This search goes through 14 crystals that contain barium looking for a volume per atom of 14.23 Å³, within 0.70 Å³. We run PET-MAD-S 1.6 in UPET on one candidate at a time.

Below is the mean atomic mass for every candidate, known before the search starts.

```
candidate           structure  mean atomic mass (u)
BaICl            half-Heusler                  99.9
BaSrSi2N4              Cmc2_1                  42.1
BaF2                     Pnma                  58.4
BaSrCdAs2                P3m1                  97.4
BaPd2CS                  P4mm                  78.8
BaGaAg2                  R-3m                 105.7
KBaF3        cubic perovskite                  46.7
BaZnPdSb2              P4/nmm                 110.5
BaMgF4                 Cmc2_1                  39.6
Ba2Hf2N3Cl3             P-4m2                  78.0
BaPtGe                  P2_13                 135.0
BaLaCd10                 Pmmm                 116.7
BaAlCuH6                F-43m                  26.0
Ba2SrS3                  Immm                  76.4
```

We lean on earlier results for crystals that contain barium, in which a higher mean atomic mass mostly goes together with a larger volume per atom. Our first calculation, for BaAlCuH6, gives 11.71 Å³. The result is below the target, so the next pick has a higher mean atomic mass. That is BaMgF4, with 39.6 u, and it gives 14.41 Å³. This crystal meets the target of 14.23 Å³, which completes the search.